I search 13 elemental crystals for a maximum zone-centre phonon frequency without LO shift of 163.85 cm⁻¹, allowing 9.00 cm⁻¹. One candidate at a time, I compute the maximum zone-centre phonon frequency without LO shift with WC in SIESTA.

For each candidate I already know the mean nearest-neighbour distance from earlier calculations:

```
candidate,mean nearest-neighbour distance (Å)
La (P6_3/mmc),3.642
Sn (I4_1/amd),3.042
Co (hcp),2.446
Al (P6_3/mmc),2.833
Ru (hcp),2.642
Si (diamond),2.366
Ni (hcp),2.452
In (P6_3/mmc),3.317
Zr (hcp),3.157
Li (hcp),3.058
Ti (hcp),2.844
Sc (hcp),3.170
Rh (hcp),2.675
```

In earlier results for elemental crystals, the maximum zone-centre phonon frequency without LO shift is mostly lower when the mean nearest-neighbour distance is larger. This tells me which candidate to try. First I calculate In: 117.79 cm⁻¹. The value is too low, so the next candidate is Zr, with a smaller mean nearest-neighbour distance of 3.157 Å. It yields 162.16 cm⁻¹. This crystal meets the requirement, and the search ends.